### Finding a wanted electron affinity among films with (11-20) faces

Which of 10 films with (11-20) faces has an electron affinity of 3.29 eV, within 0.05 eV? I calculate the electron affinity with HSEsol in VASP, one candidate at a time. Before these calculations, I relaxed the crystal structures with r2SCAN. The table shows the band gap of the candidates, taken from earlier calculations.

| candidate | crystal structure | film | band gap (eV) |
|---|---|---|---|
| Al3AsPN(11-20) | P3m1 | 7.3 Å | 2.054 |
| B3SbAs2(11-20) | P3m1 | 7.0 Å | 1.049 |
| MgZn4S5(11-20) | R3m | 5.8 Å | 3.810 |
| ZnHgTeSe(11-20) | R3m | 4.3 Å | 2.378 |
| CdO(11-20) | wurtzite | 5.5 Å | 2.004 |
| HgCdTe2(11-20) | P3m1 | 4.6 Å | 2.583 |
| Cd2HgTeS2(11-20) | P3m1 | 6.4 Å | 2.057 |
| InN(11-20) | wurtzite | 5.4 Å | 1.185 |
| MgCdS2(11-20) | R3m | 8.1 Å | 3.380 |
| RbSbF6(11-20) | R-3 | 3.9 Å | 7.982 |

Earlier results on films with (11-20) faces link a larger band gap to a smaller electron affinity in most cases, and I rely on that when picking candidates. The first candidate is InN(11-20). Its electron affinity comes out as 4.71 eV. The result lies above the target. Next I take RbSbF6(11-20), with a larger band gap of 7.982 eV, and obtain 3.31 eV. That matches the target of 3.29 eV, and I stop after two runs.